The question here is which of 13 crystals of three elements has a band gap of 2.35 eV, within 0.20 eV, where the band gap is calculated with HSEsol in the unnamed code one candidate at a time. Before these calculations, all structures were relaxed with PBEsol. Below, each candidate is shown with its mean atomic mass, known beforehand.

| candidate | structure | mean atomic mass (u) |
|---|---|---|
| Sn6As3P | R-3m | 96.8 |
| Zn5TeSe4 | I-4m2 | 77.0 |
| GdYN2 | P-6m2 | 68.5 |
| Nb4MnS8 | P6_3/mmc | 52.5 |
| Nb4CoS8 | P6_3/mmc | 52.8 |
| SrRuO3 | Imma | 47.3 |
| Cu2BrCl | P-4m2 | 60.6 |
| GaAlN2 | R3m | 31.2 |
| GaAuTe2 | I4/mcm | 130.5 |
| LaGaO3 | Imma | 51.3 |
| GaCuO2 | P6_3/mmc | 41.3 |
| VBiSe4 | P2_1/m | 96.0 |
| BaTiO3 | P4mm | 46.6 |

Earlier results for crystals of three elements show that those with a higher mean atomic mass mostly have a smaller band gap, and this guides which candidate to try next.

The first candidate is Zn5TeSe4, and its band gap comes out as 2.02 eV.

Below target. A candidate with a lower mean atomic mass is taken: GdYN2, mean atomic mass = 68.5 u, giving 1.03 eV.

Contrary to the rule of thumb, GdYN2 takes us further from the target, which shows that the mean atomic mass alone does not decide the outcome. We carry on from here. Because the result is too low, we choose SrRuO3 next, whose mean atomic mass of 47.3 u is lower. Its value is 0.00 eV.

With SrRuO3 the value moved the wrong way, so factors other than the mean atomic mass must play a part. The search goes on. Because the result is too low, we choose GaAlN2 next, whose mean atomic mass of 31.2 u is lower. Its value is 3.95 eV.

The linear estimate from the last two results is a mean atomic mass of about 37.7 u, so we take GaCuO2, whose mean atomic mass of 41.3 u is nearest among those left. It gives 2.39 eV.

Since the result agrees with the target value, 2.35 eV, within the tolerance, this is the crystal we wanted.